Finding the biaxial strain in the (0001) plane that sets the volume per atom of InSe (P-6m2)

At which biaxial strain in the (0001) plane does the volume per atom of InSe (P-6m2) reach 28.46 Å³, within 0.10 Å³? Calculations with PBE+D3(BJ) in GPAW 26.7.0 answer this. Only the values -3, -1.5, 0, +1.5 and +3 % can be sampled in the calculations.

The first run, at 0 %, gives 29.03 Å³. The last value was too high. It is known that stretching a crystal usually gives it more volume. This points to -3 % as the next setting. The run gave 27.90 Å³.

From a straight line through the last two points, the target lies at about -1.5 %. The run at -1.5 % gives 28.48 Å³. This is within the tolerance of the target. The search ends here.